# Search for the pressure at which TaAlGe2O6 (Fm-3m) reaches a given volume per atom

At which pressure does the volume per atom of TaAlGe2O6 (Fm-3m) reach 11.127 Å³, within 0.020 Å³? Calculations with PBE in SIESTA 5.4.2 answer this. Calculations can be run at 0, 2, 4, 6 and 8 GPa and at no other settings.

Run 1 at 0 GPa: 11.586 Å³.

With the value too high, the search moves toward 4 GPa because pressure lowers the volume per atom. That run gives 11.345 Å³.

The linear estimate from the last two runs is about 7.6 GPa. The next run uses the nearest available setting, 8 GPa, and gives 11.117 Å³.

The result lies within the tolerance of the target, and the search stops after three runs.